Finding the right thickness of a film with (10-10) faces for the surface energy of Cu2Ag (P-3m1)

In this part we want to find the thickness of a film with (10-10) faces at which the surface energy of Cu2Ag (P-3m1) reaches 1.21 J/m², within 0.01 J/m². To answer this we ran calculations with r2SCAN in GPAW 26.7.0. The runs were limited to 4.7, 7, 9.3 and 11.7 Å, so no other settings were available to us.

We started at 7 Å and got 1.26 J/m². This is too high, and one run cannot tell us which way to go, so we tried 11.7 Å next. It gives 1.17 J/m².

The target falls between what we got at 7 Å and at 11.7 Å. We therefore ran 9.3 Å, between the two, and got 1.21 J/m². We stopped here, since this result is within the tolerance. In total the search took three runs.